The aim is to find, among 11 point defects in crystals that contain nitrogen, a crystal with a defect formation energy of 5.0 eV, to within 0.2 eV. Each candidate is calculated in turn with SevenNet-l3i5 in SevenNet. Earlier calculations supply the following outward shifts of the neighbours for the candidates.

```
candidate   crystal structure                                              defect  mean outward shift of neighbours (Å)
Hf5N5O2                  C2/m  Hf vacancy (next to 5 N and 1 O), cell of 35 atoms                                   0.2
SiGeSnN4               P2_1/m                 Ge-on-Si antisite, cell of 28 atoms                                   0.1
Al6C3N2                  R-3m                         N vacancy, cell of 32 atoms                                   0.0
Hf2TiNb3N6               P3m1           N vacancy (site 3 of 6), cell of 47 atoms                                   0.0
YSc2InN4                 C2/m                  Sc-on-Y antisite, cell of 32 atoms                                  −0.1
Cu3N                ReO3 type                        Cu vacancy, cell of 31 atoms                                  −0.1
HfMoCN                   P3m1                        Hf vacancy, cell of 35 atoms                                   0.1
Sc7AlN8                  C2/m           N vacancy (site 3 of 4), cell of 31 atoms                                   0.1
TaNb5N6                  Pmm2           N vacancy (site 3 of 4), cell of 23 atoms                                   0.0
SiGe5N8                    Pm   Si-on-Ge antisite (site 2 of 5), cell of 28 atoms                                  −0.1
SiGe3Sn2N8                 Pm          Sn vacancy (site 2 of 2), cell of 27 atoms                                   0.0
```

Within point defects in crystals that contain nitrogen, earlier results link a larger outward shift of the neighbours to a higher defect formation energy in most cases. I let this steer the search.

1. My first run is for the Ge-on-Si antisite in SiGeSnN4. The defect formation energy is 2.2 eV.
2. Below the target, so the next candidate should have a larger outward shift of the neighbours. The Hf vacancy in Hf5N5O2, at 0.2 Å, gives 4.9 eV.

This crystal fits the requirement. Search complete.